**A search of crystals that contain bismuth for a chosen formation energy**

Which of 12 crystals that contain bismuth comes to a formation energy of -1.51 eV/atom, give or take 0.06 eV/atom? To find out, PBEsol calculations in GPAW are run for one candidate at a time.

What is known beforehand is the mean atomic mass of each candidate, as given below.

```
candidate           mean atomic mass (u)
Hg2BiSbAs2 (Pc)                      147
Ag6BiPS6 (R3)                         77
CoCuSnBi (P3m1)                      113
BaLaBiI8 (C2)                        136
GeBi2Te2S2 (I-4m2)                   116
Ca3BiN (Pm-3m)                        69
CsBiF4 (R-3m)                         70
AlBiO4 (P3_121)                       50
GaBi (zinc blende)                   139
Ge2BiSbTe5 (Cm)                      124
Ca6Bi3Br2Cl (P31m)                    89
CuBiSe2 (R3m)                        108
```

Among crystals that contain bismuth, a higher mean atomic mass has generally gone together with a higher formation energy in earlier results, which helps to decide which candidate to try. First to be calculated is CoCuSnBi, which comes out at 0.03 eV/atom. To bring the result down, a crystal with a lower mean atomic mass is needed, and AlBiO4, with a mean atomic mass of 50 u, gives -1.50 eV/atom. With this the result falls inside the tolerance, which identifies the crystal that was looked for.